Task: find the biaxial strain in the (110) plane at which KMgF3 (cubic perovskite) has a density of 3.11 g/cm³ (tolerance 0.01 g/cm³). Method: SevenNet-l3i5+D3(BJ), in SevenNet 0.13.0. Runs can be made only at -1, -0.5, 0, +0.5 and +1 %.

Run 1 (0 %): 3.09 g/cm³. Result so far: too low. Known relation: stretching a crystal usually lowers its density. Next setting accordingly: -1 %. Value: 3.13 g/cm³.

The linear estimate is about -0.50 %, and the nearest setting available is -0.5 %. It gives 3.11 g/cm³. The target is 3.11 g/cm³, and this result is within the tolerance. Total: three runs.